The search covers 14 crystals that contain bismuth, looking for a maximum zone-centre phonon frequency without LO shift of 126.6 cm⁻¹ within 20.0 cm⁻¹, and each candidate is calculated individually with r2SCAN in VASP 6.6.1.

The candidates and their mean nearest-neighbour distances, as obtained in earlier calculations, are as follows:

```
candidate           mean nearest-neighbour distance (Å)
TlBiS2 (R-3m)                                    2.9371
FeRu2Bi (Heusler)                                2.7392
Al2InBiP2 (Cm)                                   2.4566
Li3Bi (Fm-3m)                                    2.9102
KCdBi (P4/nmm)                                   3.2462
AlInBi2 (R3m)                                    2.8054
CaBi3 (Cu3Au type)                               3.5184
In4BiP3 (P-43m)                                  2.6258
Ba2BiAsO6 (Fm-3m)                                2.1267
PdBi (NiAs type)                                 2.8518
AlInBi2 (P-4m2)                                  2.8084
Ba2BiPO6 (Fm-3m)                                 2.0362
CaAlBiO (P6_3mc)                                 2.1694
Cd2BiCl (R3m)                                    2.8213
```

The choice of candidates is guided by earlier results for crystals that contain bismuth, in which a larger mean nearest-neighbour distance has mostly gone together with a lower maximum zone-centre phonon frequency without LO shift.

Starting with Al2InBiP2, the calculation gives 433.1 cm⁻¹. As the result lies above the target, the search continues with TlBiS2, where the mean nearest-neighbour distance is larger at 2.9371 Å, and obtains 243.6 cm⁻¹. A straight line through the last two results puts the target at a mean nearest-neighbour distance of about 3.2338 Å. Of the remaining candidates, KCdBi comes closest at 3.2462 Å, and it gives 129.8 cm⁻¹. Since this meets the target value 126.6 cm⁻¹, the search is finished.